## Matching a wanted minimum direct gap within crystals that contain cadmium

Which of 14 crystals that contain cadmium has a minimum direct gap of 1.1 eV, within 0.1 eV? We answer this one candidate at a time. Each calculation uses revTPSS in VASP. The crystal structures were relaxed beforehand with PBE. The following table shows the mean atomic mass for each candidate. These values are known in advance.

| candidate | structure | mean atomic mass (u) |
|---|---|---|
| Be3Cd3Se2S4 | P3m1 | 54.2 |
| CdHgS2 | Pmn2_1 | 94.3 |
| Mg3Cd3Se2S4 | P3m1 | 58.0 |
| Cd5Te3Se2 | Cm | 110.3 |
| Cd4TeS3 | Amm2 | 84.2 |
| CdMoSnO6 | P312 | 47.0 |
| MgCdW2O8 | P2 | 52.7 |
| Mg4CdS5 | R3m | 37.0 |
| Zn3Cd3Se2S4 | P3m1 | 68.3 |
| In2CdSe4 | I-42m | 94.0 |
| Cd2TeSe | P-4m2 | 107.8 |
| Cd6Te2SeS3 | P31m | 92.1 |
| ZnCd3Se3S | R3m | 83.9 |
| Ga2Cd3SnO8 | Cm | 51.7 |

The choice rests on earlier results for crystals that contain cadmium. There, a higher mean atomic mass mostly comes with a smaller minimum direct gap. The first calculation is for Zn3Cd3Se2S4. It yields 0.8 eV. Too low. The next candidate needs a lower mean atomic mass. We take Be3Cd3Se2S4, at 54.2 u. The result is 1.1 eV. This crystal meets the target of 1.1 eV. The search stops here.